## Which share of In replaced by Al brings the mean nearest-neighbour distance of GaIn3N4 (Cm) to a set value?

Which share of In replaced by Al gives GaIn3N4 (Cm) a mean nearest-neighbour distance of 1.929 Å, to within 0.008 Å? Runs with PET-OMAD-S in UPET 0.3.1 settle the question. For this task, you pick your runs from 0, 33.3, 66.7 and 100 % and from nothing else.

The search begins at 33.3 %, which gives 1.976 Å.

That is too high, and one run does not show which way to go, so the second run uses 66.7 %. It gives 1.931 Å.

With this result the search is complete.